The question is which biaxial strain in its plane gives WSe2 (single layer) a minimum direct gap of 1.44 eV, with a tolerance of 0.02 eV. Runs with PBE in VASP settle it. The setting must come from the list -1, 0, +1 and +2 %, as these are the only values at which a run is possible.

The search opens with a run at -1 %. It yields 1.68 eV. An extreme setting starts the search, and its result exceeds the target. This leaves candidates on one side only. Among them, 0 % comes next and gives 1.55 eV. A straight line through the last two runs reaches the target at about +0.8 %. The nearest available setting is +1 %, and it gives 1.43 eV. With this value inside the tolerance, the search stops. It takes three runs in all.